# The biaxial strain in the (010) plane that gives Pb4Te2SeS (Pmm2) a chosen density

For Pb4Te2SeS (Pmm2), the density depends on biaxial strain in the (010) plane. The aim is a value of 7.76 g/cm³, within 0.02 g/cm³. The calculations are done with r2SCAN in VASP 6.6.1. The settings at which a calculation may be performed are restricted to -1.6, -0.8, 0, +0.8 and +1.6 %.

The first run is at −0.8 %. It gives 8.00 g/cm³. So far the result was too high. It is known that stretching a crystal usually lowers its density. That pointed to 0 % as the next setting. The run gave 7.87 g/cm³.

Draw a straight line through the last two results. It meets the target near +0.68 %. The closest setting is +0.8 %, which gives 7.77 g/cm³. This is within the tolerance. The search ends here.

The next table gathers the runs. Each row is one run, in the order it was made.

| strain (%) | density (g/cm³) |
|---|---|
| −0.8 | 8.00 |
| 0 | 7.87 |
| 0.8 | 7.77 |